Using rev-vdW-DF2 in CP2K 2026.2, we determine at which pressure the lattice parameter c of NiCuRu (Imm2) comes to 7.828 Å, within 0.005 Å. The runs were limited to 0, 2.5, 5, 7.5 and 10 GPa, and any answer has to be chosen from among these settings.

Run one is made at 0 GPa. It gives 7.857 Å.

Because pressure usually shortens the lattice parameters, a result that is too high tells us which side to search on. The next run uses 5 GPa and gives 7.801 Å.

A linear estimate from the last two results puts the target near 2.6 GPa. We run the closest available setting, 2.5 GPa, and obtain 7.827 Å.

Since this lies within the tolerance, the search is finished.

All runs discussed so far are collected in the following table, in the order they were made.

```
pressure (GPa)  c (Å)
0               7.857
5               7.801
2.5             7.827
```